The aim is to find, among 11 crystals that contain silicon, one with an effective hole mass of 2.4 mₑ, within 0.1 mₑ. Candidates are calculated one at a time with GFN1-xTB in tblite 0.8.0. The crystal structures had been relaxed with PBEsol before these calculations. From earlier calculations, the minimum direct gap is known for every candidate:

```
candidate       minimum direct gap (eV)
TiSi6C7 (R3m)                     0.838
Si3N4 (P31c)                      5.241
Si4SnC5 (P3m1)                    2.606
Si7Ge (R3m)                       0.986
Si9Ge (R3m)                       1.074
Si6GeC7 (R3m)                     2.992
Si4SnC5 (R3m)                     2.925
ZrSi4C5 (P3m1)                    1.222
Si13Ge (R3m)                      1.058
Si4PbC5 (P3m1)                    2.855
Si13Ge (Cm)                       0.656
```

For crystals that contain silicon, earlier results indicate that the effective hole mass is mostly larger where the minimum direct gap is larger, which informs the choice of candidate.

1. The first candidate is Si4SnC5 (R3m), with an effective hole mass of 1.5 mₑ.
2. Too low. Next comes Si3N4, whose minimum direct gap is larger at 5.241 eV, and it gives 2.4 mₑ.

With the target of 2.4 mₑ met within the tolerance, this crystal is the one that was looked for.